At which strain along [0001] under uniaxial stress does the transverse strain of ScInN2 (P-3m1) come to −0.289 %, to within 0.040 %? This question is addressed through PBE calculations carried out in Quantum ESPRESSO. The runs are restricted to -2.4, -1.2, +1.2 and +2.4 %, and no other settings are available.

The initial run was made at +2.4 % and produced −0.412 %. Because a crystal that is stretched in one direction usually shrinks across it, a value that is too low indicates which side of the range to pursue. The run at +1.2 % was chosen on that basis and yields −0.212 %. No setting was found. The settings +1.2 % and +2.4 % are neighbours, and their results enclose the target of −0.289 %, but each lies outside the tolerance. The result of +1.2 %, −0.212 %, is the closer one. By linear interpolation, the target corresponds to approximately +1.7 %.